## MgGa4CdO8 (F-43m): the share of Ga replaced by Al that gives the wanted mean nearest-neighbour distance

Calculations with PBEsol in ABINIT 10.8.3 are used to find the share of Ga replaced by Al at which MgGa4CdO8 (F-43m) has a mean nearest-neighbour distance of 1.947 Å, to within 0.002 Å. Calculations are available for 0, 25, 50, 75 and 100 % only.

The search is started at 0 %, which gives 2.007 Å. Since the value at the extreme setting was already too high, the search is limited to the settings on one side. 25 % is tried next and gives 1.968 Å. A linear estimate from the last two runs places the target at about 38 %, so the nearest available setting, 50 %, is used. It gives 1.953 Å. The setting is moved on in the same direction to 100 %, as the last step was too short. The result is 1.941 Å. A straight line through the last two runs reaches the target at about 75 %. The nearest available setting, 75 %, gives 1.946 Å. This is within the tolerance, and the search is ended.